Worked example: the thickness of a film with (110) faces at which AlSb (zinc blende) reaches a given ionisation energy

Here the thickness of a film with (110) faces is varied until the ionisation energy of AlSb (zinc blende) lies within 0.002 eV of 4.654 eV. Every run uses PBE+D3(BJ) and the program GPAW 26.7.0. All geometries were taken from earlier relaxations with PBEsol. The settings at which a run can be made are 4.4, 8.7, 13.1 and 17.4 Å, and none besides.

At 13.1 Å the calculation gives 4.661 eV. Since the result is too high and its trend is not yet known, a second calculation is carried out at 8.7 Å, giving 4.696 eV.

The last step went the wrong way, so the next run is on the other side, at 17.4 Å. It gives 4.655 eV. The value is now close enough to 4.654 eV, and no further runs are needed.